Finding the thickness of a film with (11-20) faces that gives Al2CS (R-3m) the wanted mean nearest-neighbour distance

The task here is to find the thickness of a film with (11-20) faces at which Al2CS (R-3m) has a mean nearest-neighbour distance of 2.04 Å, allowing 0.01 Å either way. The calculations use PET-OMAD-S in UPET. The settings at which I am able to carry out runs are 4.8, 6.4, 8 and 9.6 Å.

A run at 9.6 Å comes first, and it yields 2.12 Å. Since I began at an extreme setting and the value was too high, every remaining candidate lies on one side of it. I therefore move to 8 Å and obtain 2.11 Å. The change was in the right direction, though not large enough. A run further on, at 6.4 Å, yields 2.08 Å. The last step went the right way but not far enough, so I go further, to 4.8 Å. It gives 2.03 Å. With this I have reached 2.04 Å within the tolerance, after four runs in all.